Out of 8 crystals that contain tantalum, which one has a formation energy of −1.1527 eV/atom, within 0.0500 eV/atom? We calculate formation energy one candidate at a time with PBEsol in VASP. We already have the mean atomic mass for every candidate, listed below.

| candidate | mean atomic mass (u) |
|---|---|
| TaCu2 (Immm) | 102.68 |
| Ta2VC3 (I4/mmm) | 74.81 |
| ScTaP2 (P6_3/mmc) | 71.96 |
| TaWC2 (P4/mmm) | 97.20 |
| Ta2Nb2WGe5 (R-3m) | 109.47 |
| TaAl3Co6Ni2 (Pmm2) | 61.07 |
| Ta3NbS10 (Pmm2) | 68.31 |
| Ta3WO8 (P2/m) | 71.22 |

Earlier results for crystals that contain tantalum show that those with a higher mean atomic mass mostly have a higher formation energy. We can use that to guide the choice. We start with Ta2Nb2WGe5, and its formation energy comes out at 0.1326 eV/atom. Since the result is above the target, we pick ScTaP2 with its lower mean atomic mass of 71.96 u. That gives −1.1499 eV/atom. That matches the target of −1.1527 eV/atom within the tolerance, so this crystal is the one we wanted.